Target: a minimum direct gap of 0.96 eV for TeSe2 (P4_32_12), to within 0.01 eV, by varying the biaxial strain in the (110) plane. Calculations were done with PBE in GPAW 26.7.0. We can carry out calculations at -1, 0, +1 and +2 %, and at no other settings.

The first run, at 0 %, gives 0.92 eV. Too low, but a single run gives no direction, so we added a run at +2 %. It gives 0.99 eV. A straight line through the last two runs reaches the target at about +1.1 %. The nearest available setting is +1 %, which gives 0.96 eV. Close enough to 0.96 eV, so the search is complete.

For reference, the table below gives every run in the order it was made.

| strain (%) | minimum direct gap (eV) |
|---|---|
| 0 | 0.92 |
| 2 | 0.99 |
| 1 | 0.96 |